The task is to find the biaxial strain in the (001) plane at which W4Se3S5 (Pm) has a mean nearest-neighbour distance of 2.4458 Å, within 0.0006 Å. Calculations with PBE+D3(BJ), run in VASP 6.6.1, provide the answer. The available runs cover -1, -0.5, 0, +0.5 and +1 % and nothing in between.

The first run, at −0.5 %, gives 2.4363 Å.

The value so far is too low. Since stretching a crystal usually moves its atoms apart, the next setting to try is +0.5 %, which gives 2.4424 Å.

A linear estimate from the last two results points to about +1.06 %. We run the nearest available setting, +1 %, and get 2.4456 Å.

This result falls inside the tolerance, and the search stops here.